## Crystals of space group Pmma that contain tin and their densities: finding the one we needed

The question was which of 8 crystals of space group Pmma that contain tin had a density of 4.52 g/cm³, within 0.08 g/cm³. We calculated the density one candidate at a time, with PET-OMAD-S in UPET. This was the mean atomic mass we already knew for each candidate:

```
candidate  mean atomic mass (u)
HfSnO4                     60.2
SiSn                       73.4
HfSnS4                     70.9
Si2GeSn                    61.9
SnSiO4                     35.1
SnSb                      120.2
Si3Sn                      50.7
GeSn                       95.7
```

Earlier results for crystals of space group Pmma that contain tin showed that those with a higher mean atomic mass mostly had a higher density. We used that to guide the choice.

The search began with GeSn, at 5.56 g/cm³. With the result above the target, we chose SiSn, which had a lower mean atomic mass at 73.4 u, and got 4.57 g/cm³. This was the crystal we wanted, so we stopped there.